To find the share of Ge replaced by Si at which the Young's modulus of Ge (diamond) comes to 138.42 GPa, give or take 2.00 GPa, I did a series of PBEsol runs in GPAW 26.7.0. The only settings available for runs are 0, 37.5, 50, 87.5 and 100 %.

I began with 100 % and got 150.74 GPa.

Since the starting setting was already an extreme one and the result was too high, I could only move in one direction. The next run, with 87.5 %, gives 146.89 GPa.

By a straight line through the two latest results the target lies at about 60 %. At 50 %, the closest available, I get 137.35 GPa.

This lies within the tolerance, which ends the search after three runs.